In this exercise, the biaxial strain in the (0001) plane is varied until the density of Au5Sb (R32) lies within 0.020 g/cm³ of 16.538 g/cm³. The density is calculated with PBEsol in CP2K. Keep in mind that calculations are possible at -1.6, -0.8, 0, +0.8 and +1.6 % only.

Starting at 0 %, the result is 16.723 g/cm³.

So far the result is too high, and it is known that stretching a crystal usually lowers its density. The search therefore continues with +1.6 % and obtains 16.551 g/cm³. Since this is within the tolerance, no further runs are needed. In total the search took two runs.